Runs with PBEsol in VASP are used to find the pressure at which RuO2 (rutile) has a mean nearest-neighbour distance of 1.925 Å, to within 0.001 Å. Calculations are available only at the following settings: 0, 3, 6 and 9 GPa.

The first setting tried is 0 GPa, and the value there is 1.933 Å.

Because pressure usually brings the atoms closer together, a value that is too high points the search towards 3 GPa, where the result is 1.925 Å.

The result agrees with the target of 1.925 Å within the tolerance, so the search stops here.